Calculations with r2SCAN in the unnamed code were used to establish at which pressure the mean nearest-neighbour distance of Si3N4 (P6_3/m) comes to 1.7310 Å, with a tolerance of 0.0009 Å. No settings other than 0, 3, 6 and 9 GPa are accessible in the calculations.

The first setting tested was 9 GPa, giving 1.7134 Å. Because pressure usually brings the atoms closer together, a result that is too low indicates on which side the next setting lies. 3 GPa was therefore run, giving 1.7252 Å.

A linear estimate from the last two results places the target near 0.1 GPa. The closest available setting is 0 GPa, which gave 1.7316 Å. The target of 1.7310 Å is thereby met within the tolerance, and the search was stopped.